Tuning the maximum zone-centre phonon frequency without LO shift of HfTaN2 (P-6m2) by pressure

The maximum zone-centre phonon frequency without LO shift of HfTaN2 (P-6m2) should come to 624.9 cm⁻¹, within 2.0 cm⁻¹. I search over the pressure, with SevenNet-0 in SevenNet 0.13.0. The available settings are 0, 2, 4, 6 and 8 GPa, and nothing in between.

At 4 GPa the result is 647.2 cm⁻¹.
The value is too high, and one run gives no direction. Second run at 2 GPa: 635.7 cm⁻¹.
A straight line through the last two runs reaches the target at about 0.1 GPa. The nearest setting available is 0 GPa, which gives 624.0 cm⁻¹.
That meets the target of 624.9 cm⁻¹, and I end the search.